### Reaching a chosen mean nearest-neighbour distance in ZrO2 (fluorite) by adjusting pressure

Calculations with PBEsol in SIESTA are used to determine the pressure at which the mean nearest-neighbour distance of ZrO2 (fluorite) comes to 2.1894 Å, within a tolerance of 0.0010 Å. The calculations, however, can only be carried out at 0, 3, 6 and 9 GPa, and at no other settings.

The search opens with a run at 0 GPa, and the result is 2.1976 Å. The result up to this point is too high. It is known that pressure usually brings the atoms closer together, so the setting has to be shifted accordingly, and with 6 GPa the calculation gives 2.1822 Å.

A straight line through the last two runs reaches the target at about 3.2 GPa. The nearest available setting is 3 GPa, and there the result is 2.1894 Å. The run at 3 GPa gives 2.1894 Å, which meets the target of 2.1894 Å. In total, three runs were needed.